Here the candidates are 10 gallium-doped crystals that contain molybdenum, and the target is a change in volume per atom of -0.341 % within 0.050 %. We compute it with PET-OMAD-S in UPET for one crystal at a time. Previous calculations have already given the distance to the site's neighbours of all candidates, summarised below.

\begin{tabular}{lrrr}
\hline
candidate & crystal structure & defect & mean distance to neighbours (Å) \\
\hline
AlMo3 & Pm-3n & Ga-doped, cell of 32 atoms & 2.7496 \\
MoSi2 & I4/mmm & Ga-doped, cell of 27 atoms & 2.6329 \\
TaAl5CuMo & P4/mmm & Ga-doped, cell of 32 atoms & 2.7683 \\
WMoSi2C4 & P3m1 & Ga-doped, cell of 32 atoms & 2.0183 \\
WMoSi3Ge & P4mm & Ga-doped, cell of 24 atoms & 2.6589 \\
InMo6As & Pm-3 & Ga-doped, cell of 32 atoms & 2.7385 \\
AlMoGe & P3\_212 & Ga-doped, cell of 27 atoms & 2.7069 \\
MoSiC2 & P3m1 & Ga-doped, cell of 48 atoms & 2.0079 \\
WMo2Si6 & C222 & Ga-doped, cell of 36 atoms & 2.6326 \\
AlPtMo6 & Pm-3 & Ga-doped, cell of 32 atoms & 2.7550 \\
\hline
\end{tabular}

In earlier work on gallium-doped crystals that contain molybdenum, crystals with a larger distance to the site's neighbours mostly had a smaller change in volume per atom. We rely on this trend, within gallium-doped crystals that contain molybdenum, to pick the next candidate.

The first candidate is Ga-doped AlMoGe, and its change in volume per atom comes out as 0.195 %. The value exceeds the target. Next is Ga-doped AlPtMo6, with a larger distance to the site's neighbours, namely 2.7550 Å. The calculation gives -0.349 %. The search ends here, since this is the crystal we wanted.